Calculations with MS2 in GPAW 26.7.0 tell us at which strain along a shortest lattice vector under uniaxial stress the mean nearest-neighbour distance of GeC (single layer) equals 1.8697 Å within 0.0004 Å. Only the settings -0.8, 0, +0.8 and +1.6 % are available for a run, and the search stays within them.

The first run, at 0 %, gives 1.8674 Å.

At this point the value is too low. The next run uses +1.6 %, because stretching a crystal usually moves its atoms apart, and it gives 1.8697 Å. With this value inside the tolerance, no further run is needed.